For Al4P2TeSe (Fmm2), I look for the pressure at which the lattice parameter a comes to 6.10 Å, within 0.01 Å, using LDA in CP2K. The available runs cover 0, 1.5, 3 and 6 GPa, with nothing in between.

Starting at 0 GPa, I get a value of 6.19 Å. The value so far is too high. Since pressure usually shortens the lattice parameters, I move to 1.5 GPa, which gives 6.15 Å. From the last two runs, a linear estimate gives about 3.4 GPa. The nearest available setting is 3 GPa, and there I get 6.12 Å. That is the right direction, but not yet far enough. At 6 GPa, further on, I get 6.06 Å. Although 6.10 Å falls between the results for the neighbouring settings 3 GPa and 6 GPa, neither of them comes within the tolerance, so the search ends without a match. Of the two, 3 GPa comes closest with 6.12 Å, and interpolating linearly between them puts the target near 4.0 GPa.